**Finding a crystal with a target volume per atom among crystals of space group Cmmm**

This search asks which of 16 crystals of space group Cmmm reaches a volume per atom of 15.079 Å³, with a tolerance of 0.600 Å³. The calculations use PET-MAD-S 1.6 in UPET and treat the candidates one by one.

We already know the mean atomic mass for all candidates, and it is listed below.

| candidate | mean atomic mass (u) |
|---|---|
| Hf2TiC3 | 73 |
| Mg3PbF8 | 36 |
| WMo2O9 | 43 |
| Nb3Au | 119 |
| YAg2Te2F | 96 |
| NbSbSe4 | 88 |
| Al7InN8 | 26 |
| TiAl6Mo | 38 |
| Ca3CdF8 | 32 |
| ZrHfO4 | 56 |
| WMoSi4 | 65 |
| ZnCdF4 | 42 |
| PbBrCl | 108 |
| GeSnO4 | 43 |
| Ag3Au | 130 |
| TiTa5C6 | 85 |

For crystals of space group Cmmm, earlier results suggest that a higher mean atomic mass usually goes together with a larger volume per atom. This gives us a useful hint about which candidate to try next.

1. The first candidate is YAg2Te2F, and the calculation gives a volume per atom of 26.251 Å³.
2. To bring the value down toward the target, we pick a crystal with a lower mean atomic mass, namely WMo2O9 with 43 u. It yields 14.893 Å³.

So this is the crystal we were looking for, with a result close enough to 15.079 Å³. The search took two runs.